The search covers 12 sheets that contain sulfur. Target: an interlayer binding energy of 0.3937 J/m², within 0.0070 J/m². Each run is one PBE+D3(BJ) calculation in VASP for one candidate.

The table lists the layer spacing for each candidate. These values come from earlier calculations.

| candidate | form | layer spacing (Å) |
|---|---|---|
| NbSeS | parallel, Se over S | 6.565 |
| NbS2 | parallel, S over a hollow | 5.936 |
| PtSeS | turned 180°, Se over Pt | 5.235 |
| ZnIn2S4 | parallel, S over a deeper S | 12.241 |
| GaSbSe2S | turned 180°, Se over Sb | 9.193 |
| ZrSeS | parallel, Se over Se | 5.910 |
| MoS2 | turned 180°, S over a hollow | 6.086 |
| VS2 | turned 180°, S over a hollow | 5.689 |
| BiSbTe2S | parallel, Te over Te | 10.764 |
| BeSiCS | parallel, S over S | 6.058 |
| HfTeS | parallel, S over a hollow | 6.569 |
| TaS2 | parallel, S over a hollow | 5.980 |

For sheets that contain sulfur, a larger layer spacing mostly means a lower interlayer binding energy. We use this to choose the next candidate. The search begins with HfTeS, which gives 0.3859 J/m². Below the target. Next candidate: MoS2, with a smaller layer spacing of 6.086 Å. Result: 0.4672 J/m². From a straight line through the two most recent points, a layer spacing of about 6.523 Å is expected to meet the target. Among those left, NbSeS (6.565 Å) is nearest, and its result is 0.3880 J/m². That matches the target. The search stops here.